### Screening of films that contain gallium by ionisation energy

The task is to find which of 12 films that contain gallium has an ionisation energy of 6.6 eV, within 0.1 eV. The ionisation energy is calculated for one candidate at a time with LDA in VASP 6.6.1.

From previous calculations, the following values of the mean nearest-neighbour distance are known for the candidates.

```
candidate         crystal structure    film  mean nearest-neighbour distance (Å)
GaInBiAs(11-20)                P3m1   4.3 Å                                2.502
GaTlSe2(100)                 I4/mcm   3.9 Å                                2.604
Al2GaInO6(10-10)              P-3m1   5.4 Å                                1.853
InGaZnO4(11-20)                 R3m   8.2 Å                                1.927
AlGa4P5(11-20)                  R3m   7.6 Å                                2.314
GaInTe2(11-20)                 R-3m   4.2 Å                                2.764
Li3AlGa2O6(100)                C2/m  12.9 Å                                1.919
LiGaO2(11-20)                  R-3m   5.8 Å                                1.895
GaAgO2(11-20)                  P3m1   7.7 Å                                1.907
Ga3As2N(11-20)                 P3m1   5.6 Å                                2.159
Ga3SbP2(11-20)                 P3m1   6.0 Å                                2.374
GaIn2AsP2(010)                 Imm2   6.1 Å                                2.432
```

Previous results for films that contain gallium point to an opposing tendency, namely that a larger mean nearest-neighbour distance mostly accompanies a lower ionisation energy. This informs the choice. First, GaIn2AsP2(010) was calculated, giving 5.1 eV. The value lies below the target. The next calculation was for Al2GaInO6(10-10), which has a smaller mean nearest-neighbour distance (1.853 Å), and the result was 6.6 eV. The result matches the target of 6.6 eV, so this is the crystal that was looked for. The search took two runs.